Our question is which of 13 crystals of space group P31m that contain sulfur has a band gap of 1.89 eV, allowing a tolerance of 0.07 eV. We calculate the band gap with r2SCAN in the unnamed code, one candidate after another. We can draw on earlier calculations here, since they give the formation energy of every candidate. The table that follows summarizes them.

| candidate | formation energy (eV/atom) |
|---|---|
| Zn2CdSn3Se3S3 | -0.4949 |
| Cd6Te3SeS2 | -0.6452 |
| Mg3Zn2CdSe3S3 | -1.2289 |
| Al2GaAg3S6 | -0.7413 |
| MgCd5SeS5 | -0.9488 |
| Cd3Hg3TeSe2S3 | -0.4863 |
| Na6S5O | -1.0554 |
| Hg6Te3SeS2 | -0.1799 |
| AlGa2Ag3S6 | -0.6242 |
| Zn6Te3SeS2 | -0.6873 |
| MgZn5Te3S3 | -0.7581 |
| Ca3Zn2CdSe3S3 | -1.4546 |
| Cd5HgSeS5 | -0.7171 |

To choose among the candidates, we rely on earlier results for crystals of space group P31m that contain sulfur. In those, a higher formation energy has mostly been accompanied by a smaller band gap.

The first candidate is Zn2CdSn3Se3S3, and the calculation gives a band gap of 0.80 eV. To bring the value up toward the target, we pick a crystal with a lower formation energy, namely MgCd5SeS5 with -0.9488 eV/atom. It yields 1.84 eV. This crystal therefore meets the target of 1.89 eV within the tolerance, and the search stops after two runs.